The question was which of 9 crystals that contain tantalum has a density of states near the Fermi level of 0.47 states/eV per atom, within 0.04 states/eV per atom. We calculated the density of states near the Fermi level for one candidate at a time with PBEsol in Quantum ESPRESSO 7.5. Each candidate's mean atomic mass was available before the search:

| candidate | structure | mean atomic mass (u) |
|---|---|---|
| TaW2Mo | Cmm2 | 161.1 |
| Zr2TaC2N | P3m1 | 66.9 |
| TaAgRu2 | Heusler | 122.7 |
| TaVSe5 | I4mm | 89.5 |
| ScTaP2 | P6_3/mmc | 72.0 |
| TaSi2 | P6_422 | 79.0 |
| TiTa4VC4 | C2/m | 87.1 |
| TaNbS2F4 | P4/mmm | 51.7 |
| TaNb | R-3m | 136.9 |

Earlier results for crystals that contain tantalum showed that those with a higher mean atomic mass mostly have a higher density of states near the Fermi level. This guided the choice of candidates.

For TaAgRu2, the first candidate, the result was 1.31 states/eV per atom.

Since the result was too high, we chose TaNbS2F4, with a lower mean atomic mass (51.7 u). Its result was 0.44 states/eV per atom.

The result was within the tolerance, and the search ended with this crystal.